For WN (wurtzite), the share of W replaced by Ti giving a lattice parameter c of 6.3732 Å within 0.0200 Å is sought by calculation (PET-OMat-S, UPET). Only the following settings are open for runs: 0, 5.56, 12.5 and 25 %.

Starting at 25 %, the result is 6.0977 Å. The starting setting was the end of the available range, and its value was too low. The search can move in one direction only. Next: 12.5 %, giving 6.3135 Å. The step was in the right direction but fell short. At 5.56 % the result is 6.3701 Å. The target was 6.3732 Å, and this result is within tolerance. Done.